Finding the pressure at which ZrCdAu6Se6 (R3) reaches a target volume per atom

We sought the pressure at which the volume per atom of ZrCdAu6Se6 (R3) reaches 24.28 Å³, within 0.20 Å³, using PBEsol calculations in GPAW. Runs can be carried out only at 0, 2, 4 and 6 GPa, with no intermediate settings.

A first calculation at 6 GPa gives a value of 19.94 Å³.
So far the value is too low. It is known that pressure lowers the volume per atom, and the search therefore continues with 2 GPa, for which we obtain 21.83 Å³.
The value approaches the target but does not yet reach it. Going further, to 0 GPa, gives 24.16 Å³.
This agrees with the target of 24.28 Å³ within the tolerance, and the search therefore ends here.